Tuning the effective electron mass of AsI3 (R-3) by strain along [1-100] under uniaxial stress

Goal: an effective electron mass of 0.713 mₑ (within 0.004 mₑ) for AsI3 (R-3), reached by changing the strain along [1-100] under uniaxial stress. Calculations were done with PBEsol+D3(BJ) in GPAW 26.7.0. We did not relax the structures again. They had been relaxed earlier with r2SCAN+D3(BJ). Runs were only possible at -1.6, -0.8, 0, +0.8 and +1.6 %.

Starting at -0.8 %, we obtained 0.663 mₑ. Too low. With only one point the direction was unclear, so we ran a second calculation at -1.6 %, which gave 0.661 mₑ. The last step went the wrong way, so the next run was at 0 %, on the other side. It gave 0.683 mₑ.

From a linear estimate through the last two runs, the target lay at about +2.18 %. We ran the nearest available setting, +1.6 %, and got 0.750 mₑ. A straight line through the last two runs reached the target at about +0.72 %. The nearest available setting was +0.8 %, which gave 0.712 mₑ. With that, the target was met and the search was closed.

Below, the runs described so far are listed in the order they were carried out.

| strain (%) | electron mass (mₑ) |
|---|---|
| -0.8 | 0.663 |
| -1.6 | 0.661 |
| 0 | 0.683 |
| 1.6 | 0.750 |
| 0.8 | 0.712 |